Using PET-OMat-S in UPET, I looked for the share of Se replaced by S at which the lattice parameter a of SnSe2 (single layer) equals 3.87 Å to within 0.01 Å. Only the following settings could be computed: 0, 37.5, 62.5, 75 and 100 %.

The first calculation, at 62.5 %, comes out at 3.76 Å.

Too low, but a single run does not show which way the value moves. A second run at 75 % gives 3.74 Å.

Wrong direction. On the other side, at 37.5 %, the result is 3.80 Å.

Right direction, not far enough. The next run, at 0 %, gives 3.87 Å.

Since this is within the tolerance, there was no need for another run.